We want a band gap of 0.923 eV for GaSb (zinc blende), within 0.030 eV. The setting to change is the thickness of a film with (110) faces. All runs are PBE calculations in GPAW. We can only run the calculation at 4.4, 8.8, 13.2 and 17.6 Å. No other settings are available.

Our first calculation is at 8.8 Å. It yields 0.537 eV. Too low. With only one point, the direction is unclear. A run at 17.6 Å gives 0.403 eV. The result moved further from the target. A run on the other side, at 4.4 Å, gives 0.937 eV. The value matches 0.923 eV within the tolerance, and no further run is needed.